We search 15 crystals of space group C2/c for a minimum direct gap of 1.415 eV, allowing 0.100 eV. One candidate at a time is calculated with PBEsol in VASP. Table: formation energy for each candidate, taken from earlier calculations.

| candidate | formation energy (eV/atom) |
|---|---|
| Pb2TeSe5 | −0.15 |
| CsReN2F2 | −1.06 |
| Pb2TeS5 | −0.14 |
| TaBiO4 | −2.30 |
| Cu2GeO2 | −0.74 |
| Sr2ScTaO6 | −3.32 |
| LuAlSi2O7 | −3.05 |
| CeHfO4 | −3.55 |
| Au2GeO2 | −0.43 |
| Li2CO3 | −1.98 |
| CaGe2O5 | −2.21 |
| ScCuSi2O6 | −2.60 |
| NaSi | −0.01 |
| Ag2GeO2 | −0.59 |
| KAlSe2 | −1.10 |

Guide for the search: in earlier results for crystals of space group C2/c, a higher formation energy mostly came with a smaller minimum direct gap.

We start with TaBiO4 and obtain 3.126 eV.

The value exceeds the target. A crystal with a higher formation energy is next, Cu2GeO2 with −0.74 eV/atom, and it gives 1.335 eV.

Its value matches the target of 1.415 eV within the tolerance, so this is the crystal we were looking for.